The question is at which biaxial strain in the (10-10) plane the maximum zone-centre phonon frequency without LO shift of SiGe (P-6m2) reaches 502.38 cm⁻¹, within 0.70 cm⁻¹. I answered it with Tersoff calculations in LAMMPS. For this one, runs can be done at 0, +0.8, +1.6 and +2.4 % and nowhere in between.

The first run, at 0 %, gives 507.37 cm⁻¹. Too high on the first try, and that try was already at one end of the range. So the remaining candidates all lie on one side, and the next run uses +1.6 %, giving 497.98 cm⁻¹. A linear estimate from the last two runs says about +0.85 %. So the next run is at +0.8 %, the nearest available, giving 502.68 cm⁻¹. The result is within the tolerance around the target, which ends the search after three runs.

To keep things easy to follow, all runs are collected below in the order they were done.

| strain (%) | max. phonon at Γ, no LO shift (cm⁻¹) |
|---|---|
| 0 | 507.37 |
| 1.6 | 497.98 |
| 0.8 | 502.68 |